Among 12 crystals of three elements, the search looks for a longitudinal speed of sound of 8.004 km/s, within 0.200 km/s. Each candidate is calculated in turn with PBEsol in VASP. The table gives the known mean atomic mass for every candidate.

| candidate | mean atomic mass (u) |
|---|---|
| MgHg2Te3 (I-4m2) | 134.7 |
| TlCu4S3 (P4/mmm) | 69.3 |
| AuRhSn2 (P-3m1) | 134.3 |
| Sr4Sb2O (I4/mmm) | 87.1 |
| RbYO2 (R-3m) | 51.6 |
| PdW2B2 (Immm) | 99.1 |
| MgHg3Te4 (P-43m) | 142.1 |
| Al2InP3 (Imm2) | 43.6 |
| Cs3NaI4 (Pm-3m) | 116.2 |
| ScB2C2 (P4/mbm) | 18.1 |
| Ti2MoN3 (I4/mmm) | 39.0 |
| KNaSe (half-Heusler) | 47.0 |

Earlier results show a pattern for crystals of three elements. Those with a higher mean atomic mass mostly have a lower longitudinal speed of sound, which guides the next pick.

The search starts with TlCu4S3, which gives 3.489 km/s. To bring the value up, ScB2C2 follows, whose mean atomic mass of 18.1 u is lower. Result: 10.205 km/s. The last two results, on a straight line, call for a mean atomic mass near 34.9 u. Ti2MoN3 comes closest with 39.0 u and gives 8.720 km/s. A straight line through the last two results puts the target at a mean atomic mass of about 49.1 u. Of those left, KNaSe comes nearest (47.0 u) and gives 3.556 km/s. A linear estimate gives a mean atomic mass of about 40.1 u. The closest remaining candidate is Al2InP3, at 43.6 u, with 6.377 km/s. After five runs, the search stops without a result. The results so far and the rule behind the search put the mean atomic mass of the wanted crystal between 39.0 u and 43.6 u. No untried candidate lies in that range. The closest result was Ti2MoN3, with 8.720 km/s.